Among 11 crystals that contain phosphorus, a crystal with a density of 1.94 g/cm³, within 0.20 g/cm³, was sought. The density was calculated for one candidate at a time with r2SCAN in GPAW 26.7.0.

The candidates and their known values of mean atomic mass are given in the table below.

| candidate | mean atomic mass (u) |
|---|---|
| NaPF4 (Cmcm) | 21.7 |
| Ta2ReMoP4 (Pmm2) | 96.0 |
| ScAlP2 (P3m1) | 33.5 |
| Li5PS4Cl2 (Amm2) | 22.1 |
| Zn3P2 (P-3m1) | 51.6 |
| CdAsP (I2_12_12_1) | 72.8 |
| MgAuP (P4/nmm) | 84.1 |
| GaTlAsP (Pmm2) | 95.0 |
| SiPbP2 (I-42d) | 74.3 |
| HgP2 (P2_1/c) | 87.5 |
| Al3SbAsP (P3m1) | 51.4 |

Within crystals that contain phosphorus, earlier results link a higher mean atomic mass to a higher density in most cases. The candidates were chosen on this basis.

1. The search starts with HgP2, which gives 6.20 g/cm³.
2. This is above the target, so a crystal with a lower mean atomic mass was chosen next: ScAlP2, whose mean atomic mass is 33.5 u. It gives 2.39 g/cm³.
3. The linear estimate from the last two results is a mean atomic mass of about 27.1 u. The closest remaining candidate is Li5PS4Cl2, with 22.1 u, and it yields 1.96 g/cm³.

The result matches the target of 1.94 g/cm³ within the tolerance, so this is the crystal sought.